This record asks which of 12 crystals of four elements has a minimum direct gap of 1.8 eV, to within 0.1 eV. The minimum direct gap is calculated for one candidate at a time with PBEsol in VASP. The table below lists the volume per atom of each candidate, taken from earlier calculations.

\begin{tabular}{lrr}
\hline
candidate & structure & volume per atom (Å³) \\
\hline
Ca2TiSnO6 & R3m & 12.4 \\
LaScIn2O6 & P-6m2 & 14.6 \\
Li2GaInO4 & P2/m & 9.9 \\
ZnHg2PbS4 & R3m & 25.6 \\
K2TlSbBr6 & Fm-3m & 39.0 \\
Li2TaVO6 & R3 & 9.9 \\
La2AlBO6 & P4/mmm & 10.0 \\
Ta2Sn2Pb4O13 & Imm2 & 14.3 \\
KScSn2O6 & Amm2 & 13.3 \\
TaSn2BiO6 & Fm-3m & 15.2 \\
Zn2CdHgTe4 & R3m & 31.1 \\
ScAlGa2O6 & R-3 & 10.3 \\
\hline
\end{tabular}

For crystals of four elements, earlier results link a larger volume per atom to a smaller minimum direct gap in most cases, so candidates were chosen with this in mind.

Zn2CdHgTe4 is calculated first and gives 0.2 eV. With the result too low, the next choice is TaSn2BiO6, which has a smaller volume per atom (15.2 Å³). The calculation gives 0.5 eV. To bring the value up, a candidate with a smaller volume per atom is needed. Li2GaInO4, whose volume per atom is 9.9 Å³, gives 2.8 eV. On a linear estimate the target corresponds to a volume per atom of about 12.2 Å³. Among those left, Ca2TiSnO6 lies closest with 12.4 Å³. Its result is 3.1 eV. The result for Ca2TiSnO6 moved away from the target, against the rule of thumb, so volume per atom does not decide the matter on its own. The search continues. To bring the value down, a candidate with a larger volume per atom is needed. Ta2Sn2Pb4O13, whose volume per atom is 14.3 Å³, gives 1.8 eV. This crystal meets the target within the tolerance, and the search finished after five runs.